Using MACE-MPA-0+D3(BJ) in MACE 0.3.16, the change in volume per atom of 13 sulfur-doped crystals is calculated one at a time until one comes to 3.4 %, within 0.2 %. We already have the distance to the site's neighbours of each candidate from earlier calculations. I have listed them here:

| candidate | crystal structure | defect | mean distance to neighbours (Å) |
|---|---|---|---|
| SrCl2 | fluorite | S-doped, cell of 24 atoms | 2.910 |
| Si2GeN4 | P2_1/m | S-doped, cell of 28 atoms | 2.142 |
| As2Se3 | C2/m | S-doped, cell of 30 atoms | 2.523 |
| GaInN2 | P3m1 | S-doped, +1% biaxial strain in the (0001) plane, cell of 36 atoms | 2.399 |
| LiCl | rock salt | S-doped, cell of 54 atoms | 2.374 |
| Zr3GeO8 | I-42m | S-doped, cell of 24 atoms | 2.469 |
| KBr | R-3m | S-doped, −2.4% biaxial strain in the (111) plane, cell of 32 atoms | 3.075 |
| MgSe | zinc blende | S-doped, cell of 54 atoms | 2.474 |
| Sc2InN3 | P-3m1 | S-doped, cell of 24 atoms | 2.452 |
| ZrCl4 | P2/c | S-doped, cell of 30 atoms | 2.463 |
| NaLiNb2Br12 | Pc | S-doped, cell of 32 atoms | 2.176 |
| Sr3P4 | Fdd2 | S-doped, cell of 28 atoms | 2.533 |
| ZrO2 | P2_1/c | S-doped, cell of 24 atoms | 2.557 |

For sulfur-doped crystals, earlier results suggest that the distance to the site's neighbours and the change in volume per atom mostly move in opposite directions: a larger distance to the site's neighbours tends to mean a smaller change in volume per atom. I chose the candidates with this in mind.

The first calculation, for S-doped NaLiNb2Br12, gave -0.4 %. Since the result is below the target, I moved to a smaller distance to the site's neighbours and took S-doped Si2GeN4 (2.142 Å), which gave 3.4 %. Since that is close enough to 3.4 %, this crystal is the one the search was meant to find, and the search ends after two runs.